### Finding the biaxial strain in the (110) plane that gives InSb (zinc blende) the wanted density

The question addressed here is at which biaxial strain in the (110) plane the density of InSb (zinc blende) reaches 5.401 g/cm³, within 0.008 g/cm³, and calculations with SevenNet at the SevenNet-l3i5 level are used to answer it. In practice this question can only be addressed at -1, 0, +1 and +2 %, since these are the only settings at which runs are possible.

The search begins at 0 %, where the result is 5.356 g/cm³. The result so far was too low, and since stretching a crystal usually lowers its density, the next run used −1 %, which gave 5.406 g/cm³. Since this meets the target of 5.401 g/cm³ within the tolerance, the search ended here, having required two runs in all. Exactly 5.401 g/cm³ would, by interpolation between the runs, be attained near −0.90 %.